I searched for the biaxial strain in the (001) plane that gives BaSrZr2O6 (P4/mmm) a volume per atom of 14.747 Å³, accepting a deviation of 0.030 Å³. All runs used rigid-ion Morse with LAMMPS 22 Jul 2025. It should be said that the calculations are restricted to -0.75, 0, +0.75 and +1.5 %.

At 0 %, the calculation gives 14.577 Å³. At this point the result is too low. It is known that stretching a crystal usually gives it more volume, so the search moves to +1.5 %. This gives 14.932 Å³. A straight line through the last two runs reaches the target at about +0.72 %. The nearest available setting is +0.75 %, which gave 14.753 Å³. With the result inside the tolerance, the search stops at this point.